Locating the wanted electron affinity among films that contain tellurium

Task: find which of 11 films that contain tellurium has an electron affinity of 4.10 eV, within 0.04 eV. The electron affinity is calculated for one candidate at a time with r2SCAN in GPAW. From earlier calculations, the candidates have the following values of band gap:

\begin{tabular}{lrrr}
\hline
candidate & crystal structure & film & band gap (eV) \\
\hline
Tl2CdGeTe4(100) & I-42m & 4.2 Å & 0.843 \\
Zn3TeSeS(100) & Imm2 & 6.1 Å & 1.971 \\
Zn2TeS(11-20) & R3m & 8.1 Å & 2.332 \\
MgHg2Te3(100) & I-4m2 & 9.2 Å & 1.365 \\
Cd4TeSeS2(010) & Cm & 8.6 Å & 1.948 \\
Ga2Te5(100) & I4/m & 11.8 Å & 1.211 \\
MgHgTeSe(11-20) & R3m & 6.7 Å & 1.816 \\
Ge2BiSbTe5(010) & Cm & 9.1 Å & 0.203 \\
Ge2TeSe(010) & Cm & 10.1 Å & 0.932 \\
Pb4Te2SeS(010) & C2/m & 11.0 Å & 0.450 \\
MgCdTe2(11-20) & P3m1 & 6.9 Å & 2.627 \\
\hline
\end{tabular}

Within films that contain tellurium, candidates with a larger band gap have mostly shown a smaller electron affinity in earlier results, which directs the selection.

1. Run 1: Tl2CdGeTe4(100), giving 4.47 eV.
2. Next, with a larger band gap: Ga2Te5(100) (1.211 eV), giving 4.44 eV.
3. The result lies above the target, so the search moves to a larger band gap. MgHgTeSe(11-20), at 1.816 eV, gives 3.74 eV.
4. From a straight line through the last two runs, the target lies near a band gap of 1.505 eV. MgHg2Te3(100) (1.365 eV) is nearest among the rest and gives 4.08 eV.

The target is met by MgHg2Te3(100) with 4.08 eV, after four runs.